Which of 11 crystals of space group C2/m has a band gap of 3.457 eV, within 0.100 eV? The band gap is calculated with LDA in GPAW, one candidate at a time. Before these calculations, the structures were relaxed with a different method, r2SCAN. The following table gives the known mean atomic mass of each candidate.

| candidate | mean atomic mass (u) |
|---|---|
| Hf3Ti2MoN6 | 68 |
| In2Co3Bi2 | 118 |
| CaH2CClO3 | 17 |
| Ta5Ag3 | 154 |
| Si3Ge2 | 46 |
| Ag3Mo5 | 100 |
| ZrHfSn2S8 | 64 |
| Hf3Ti2NbN6 | 67 |
| MgZnSiO4 | 26 |
| Ba2LaNbO6 | 60 |
| Y2Al3InN6 | 38 |

Among crystals of space group C2/m, a higher mean atomic mass mostly goes with a smaller band gap, according to earlier results. This helps us choose the next candidate. Our first choice is Ba2LaNbO6, which gives 3.086 eV. Since the value is too low, we look for a lower mean atomic mass. Si3Ge2, at 46 u, gives 0.471 eV. This goes against our rule of thumb: Si3Ge2 lies further from the target. Clearly the mean atomic mass does not decide everything, and the search goes on. Since the value is too low, we look for a lower mean atomic mass. CaH2CClO3, at 17 u, gives 3.480 eV. This crystal meets the requirement, and we stop here after three runs.